To find which of 10 crystals that contain gallium has an onset of strong absorption of 2.04 eV within 0.05 eV, candidates are calculated singly with PBEsol in GPAW 26.7.0. For each candidate, the band gap is known from earlier calculations:

```
candidate            band gap (eV)
GaCuSe2 (I-42d)              0.147
AlGaSbAs (Pmm2)              0.152
AlGa2Ag3S6 (P31c)            0.963
AlGa2Ag3S6 (P31m)            0.941
Ga2TeS2 (I4_1md)             2.004
Li2GaInS4 (I-42m)            1.984
GaAs (wurtzite)              0.386
Mg4GaInAg2S8 (Amm2)          1.809
AlGa3Te2Se2S2 (P1)           1.678
GaInAg2S4 (I-42m)            0.285
```

The choice among crystals that contain gallium is guided by earlier results. Within crystals that contain gallium, a larger band gap mostly comes with a higher onset of strong absorption.

A first calculation for GaAs yields 1.95 eV.

The result falls short of the target. AlGa2Ag3S6 (P31m), whose band gap is larger at 0.941 eV, follows and gives 2.03 eV.

The crystal matches the target of 2.04 eV. The search ends after two runs.